Which share of Cd replaced by Mg gives CdO (rock salt) the lattice parameter a we want

Here's the question. At what share of Cd replaced by Mg does the lattice parameter a of CdO (rock salt) reach 4.80 Å, within 0.03 Å? We answer it with PBE calculations in VASP 6.6.1. Runs are possible at 0, 25, 50, 75 and 100 %. That's the full list.

The first run is at 50 %, and it gives 4.58 Å. The value is too low. To see which way it moves, we need a second run. At 75 % it's 4.44 Å.

Put a straight line through those two points. The target sits at roughly 11 %. We run 0 %, the nearest setting, and get 4.78 Å. That is close enough to 4.80 Å. The search is done after three runs.